**Matching a density within crystals of space group P4/mmm that contain carbon**

The goal is to find, among 9 crystals of space group P4/mmm that contain carbon, one with a density of 6.9 g/cm³ ± 0.2 g/cm³. Each candidate is calculated with PBE in VASP.

The mean atomic mass is available for each candidate beforehand:

| candidate | mean atomic mass (u) |
|---|---|
| TiW3C4 | 80.93 |
| PtC3 | 57.78 |
| Zr5TiC6 | 48.00 |
| WCF2 | 58.46 |
| Mn2C | 40.63 |
| KC8 | 15.02 |
| Er3RuC | 122.97 |
| Al2RuCN2 | 32.51 |
| Hf2BeCN2 | 67.67 |

For crystals of space group P4/mmm that contain carbon, earlier results link a higher mean atomic mass to a higher density in most cases. This trend guides which candidate is tried next. For KC8, the first candidate, the calculated density is 2.9 g/cm³. The value falls short. PtC3, with a higher mean atomic mass of 57.78 u, is tried next and gives 10.0 g/cm³. Joining the last two results by a straight line gives a mean atomic mass of about 39.11 u. Mn2C, with 40.63 u, is nearest among those left and yields 6.8 g/cm³. It is the crystal that was looked for, found after three runs.